## Finding the biaxial strain in the (010) plane at which Si3GeSn2N8 (Pm) has a desired minimum direct gap

This study addressed the biaxial strain in the (010) plane required for a minimum direct gap of 1.82 eV in Si3GeSn2N8 (Pm), within 0.02 eV. The minimum direct gap was calculated with PBE using GPAW 26.7.0. Only the settings -3, -2, -1 and 0 % were available for the calculations.

A first calculation was performed at −1 % and yielded 1.96 eV.

The result exceeded the target. Since one run could not indicate the direction, a further run followed at 0 %, which gave 1.81 eV.

With this value within the tolerance, the search ended.